This section asks which biaxial strain in the (0001) plane gives YAl3Ga2N6 (P3m1) a volume per atom of 9.07 Å³, within 0.03 Å³, and answers it with PBEsol calculations in the unnamed plane-wave code. Calculations can be done at -3.6, -2.4, -1.2 and 0 % and at no other setting.

At 0 %, the first run gives 9.64 Å³. It is known that stretching a crystal usually gives it more volume. With the current value too high, the search continues at −1.2 %, which yields 9.45 Å³. A straight line through the two latest results crosses the target near −3.6 %. The closest available setting is −3.6 %, and it yields 9.07 Å³. This meets the target. The setting −3.6 % gives 9.07 Å³, reached in three runs.